Screening crystals of space group R3m for a target density

Among 17 crystals of space group R3m, the search looks for one with a density of 2.7 g/cm³, within 0.1 g/cm³. Each candidate is calculated separately with PBE in VASP. For all candidates, the mean atomic mass is known beforehand:

| candidate | mean atomic mass (u) |
|---|---|
| MgGe3N | 51.24 |
| SbSe5 | 86.10 |
| MgB5 | 13.06 |
| InRuS3 | 62.41 |
| AlGeSbH2 | 44.68 |
| PrYSe3 | 93.35 |
| CdS | 72.23 |
| HoAuF4 | 72.98 |
| MgO | 20.15 |
| Si4Cl | 29.56 |
| Ga4BAs3 | 64.31 |
| Ge3SnTe4 | 105.88 |
| BeN | 11.51 |
| KSi2 | 31.76 |
| Nd3Si2I | 102.63 |
| MgZn4O | 50.30 |
| GeSnP6 | 47.15 |

Earlier results for crystals of space group R3m show that those with a higher mean atomic mass mostly have a higher density. The search uses this to choose the next candidate.

The search starts with SbSe5, which gives 3.0 g/cm³. Since the value is above the target, a crystal with a lower mean atomic mass is chosen next. This is HoAuF4, at 72.98 u, and it gives 7.8 g/cm³. Contrary to the rule of thumb, HoAuF4 lies further from the target, which shows that mean atomic mass alone does not decide. The search goes on. With the value too high, BeN follows, with a lower mean atomic mass of 11.51 u. It yields 2.5 g/cm³. A straight line through the last two results puts the target at a mean atomic mass of about 13.83 u. Of the remaining candidates, MgB5 comes nearest, at 13.06 u, and gives 2.7 g/cm³. This crystal meets the target of 2.7 g/cm³, found after four runs.